## On the biaxial strain in the (0001) plane needed for a given volume per atom in BaPb3 (R-3m)

Calculations with PBEsol in Quantum ESPRESSO are used to find at which biaxial strain in the (0001) plane the volume per atom of BaPb3 (R-3m) comes to 31.64 Å³, within 0.05 Å³. Runs could be performed at -2.25, -1.5, -0.75 and 0 % and at no other settings.

To begin with, a run at 0 % gives 32.66 Å³.

Here the value was too high, and stretching a crystal usually gives it more volume. The next setting chosen on that basis was -0.75 %, giving 32.32 Å³.

On a straight line through the two latest results, the target falls at about -2.25 %, and the run at -2.25 %, the nearest available setting, gives 31.62 Å³.

This meets the target: at -2.25 % the value is 31.62 Å³, after three runs in all.

All of the runs just described appear in the table below, arranged in the order they were performed.

| strain (%) | volume per atom (Å³) |
|---|---|
| 0 | 32.66 |
| -0.75 | 32.32 |
| -2.25 | 31.62 |